Adjusting strain along [0001] under uniaxial stress to reach a chosen uniaxial stress in HfSe2 (CdI2 type)

The question is at which strain along [0001] under uniaxial stress the uniaxial stress of HfSe2 (CdI2 type) comes to 0.38 GPa, within 0.08 GPa. The runs use rev-vdW-DF2 in VASP. Runs are possible only at -2, -1, +1 and +2 %.

At +2 %, the first run gives 0.66 GPa. The value is too high. We know that more stretching needs more tensile stress. So we move to +1 %. The result is 0.36 GPa. The run at +1 % gives 0.36 GPa. This meets the target of 0.38 GPa. Total: two runs. Interpolation between the runs puts exactly 0.38 GPa at about +1.07 %.